The density of SiGe5N8 (Pm) was calculated with CP2K at the PBE level for several values of the pressure, until a value of 5.050 g/cm³ was reached within 0.030 g/cm³. Runs can be performed only at the settings 0, 5, 10 and 20 GPa, and no intermediate values are accessible.

A first run at 0 GPa gave 4.804 g/cm³.
The value obtained so far was too low. Since pressure raises the density, the search moved to 5 GPa, which gave 4.939 g/cm³.
A linear estimate based on the last two results places the target near 9.1 GPa. The closest available setting is 10 GPa, at which 5.067 g/cm³ was obtained.
The deviation from the target of 5.050 g/cm³ is smaller than the tolerance, and the search was stopped at this point.